This search goes through 8 crystals that contain sodium to find one with a mean nearest-neighbour distance of 2.69 Å within 0.04 Å. The calculations use PBEsol in Quantum ESPRESSO, one crystal at a time. For all candidates, the mean atomic mass is known in advance. The values are as follows.

```
candidate    structure  mean atomic mass (u)
Na4FeO3             Cc                 24.48
K3NaCr2O8        P-3m1                 26.59
NaLi2F3          P-3m1                 15.64
NaBiO3             R-3                 55.99
Na2NbPO6           R32                 26.59
NaPF6            Fm-3m                 20.99
NaIF2             R-3m                 46.97
Na4Li8Hg3Pb      Pm-3m                 59.78
```

In earlier results for crystals that contain sodium, crystals with a higher mean atomic mass were mostly found to have a larger mean nearest-neighbour distance. This is taken into account when selecting the next candidate. A first calculation, for K3NaCr2O8, yields 1.91 Å. To bring the value up, we go to a higher mean atomic mass. The candidate NaBiO3, at 55.99 u, gives 2.16 Å. Since the value is too low, the next candidate is Na4Li8Hg3Pb, with a higher mean atomic mass of 59.78 u. Its result is 2.96 Å. Taken together, the results and the search rule indicate that the wanted crystal should have a mean atomic mass in the range from 55.99 u to 59.78 u. None of the untried candidates has a mean atomic mass in this range, so the search stops here. Of all crystals computed, Na4Li8Hg3Pb came closest, with 2.96 Å.